The task is to find a biaxial strain in the (010) plane for P (Cmce). At that biaxial strain in the (010) plane, the density should be 2.83 g/cm³, within 0.01 g/cm³. Calculations with PBE+D3(BJ) in GPAW answer this. The settings at which a calculation may be performed are restricted to 0, +0.8, +1.6 and +2.4 %.

The first result is 2.92 g/cm³. It comes from the run at 0 %. So far the result was too high. It is known that stretching a crystal usually lowers its density. That pointed to +1.6 % as the next setting. The run gave 2.83 g/cm³. This result is within the tolerance. In total the search used two runs.